### Biaxial strain in the (001) plane and the strain normal to the plane of TiO2 (C2/m)

For TiO2 (C2/m), the biaxial strain in the (001) plane is sought at which the strain normal to the plane equals 0.8 %, with a tolerance of 0.2 %. The values are obtained from calculations with Buckingham in LAMMPS. For this purpose, computations are limited to the values -3, -1.5, +1.5 and +3 %.

An initial calculation at -3 % yields 1.9 %. The result so far is too high. The relation that a crystal that is stretched in a plane usually gets thinner across it determines the side on which the search continues, and the calculation at -1.5 % yields 0.8 %. The value falls within the accepted tolerance, which brings the search to an end after two runs.